The question is which of 8 films that contain scandium has a density of states near the Fermi level of 1.633 states/eV per atom, within 0.010 states/eV per atom. The density of states near the Fermi level is calculated for one candidate at a time with PBEsol in Quantum ESPRESSO.

Earlier calculations provide mean nearest-neighbour distance for all candidates, as summarised below.

```
candidate        crystal structure                     film  mean nearest-neighbour distance (Å)
ScZn3(0001)               P6_3/mmc                    4.3 Å                                2.656
ScC(001)                 rock salt                    4.6 Å                                2.277
Sc4CdPb(11-20)               P-6m2                    7.5 Å                                2.953
Sc2In(10-10)              P6_3/mmc                    8.6 Å                                2.924
MgSc2V2Cd(100)                Cmmm                    5.7 Å                                2.667
ScZrCu2(110)                P4/mmm                    6.8 Å                                2.686
Sc5ZrAl3(10-10)                  –  13 Å, Zr at the surface                                2.841
ScNbC2(11-20)                 R-3m                    4.8 Å                                2.158
```

Among films that contain scandium, mean nearest-neighbour distance and density of states near the Fermi level mostly rise together according to earlier results. This trend was used to pick the next candidate.

The first candidate is Sc2In(10-10), for which a density of states near the Fermi level of 0.992 states/eV per atom is obtained.

This is too low, so a crystal with a larger mean nearest-neighbour distance is taken next: Sc4CdPb(11-20), with a mean nearest-neighbour distance of 2.953 Å. It gives 1.636 states/eV per atom.

With the target of 1.633 states/eV per atom matched within tolerance, the search ends at this crystal after two runs.